The question is at which strain along [010] under uniaxial stress the volume per atom of InAgBi (Imm2) reaches 24.988 Å³, within 0.010 Å³. I answered it with r2SCAN calculations in VASP. Settings other than -2, -1, 0, +1 and +2 % cannot be run.

At +2 %, the first run gives 25.228 Å³.

The value so far is too high. Since stretching a crystal usually gives it more volume, the next run was 0 %, which gave 25.105 Å³.

The last two runs give a linear estimate of about −1.9 %. The next run is at −2 %, the nearest setting, and gives 24.985 Å³.

This lies within the tolerance of the target, which ends the search.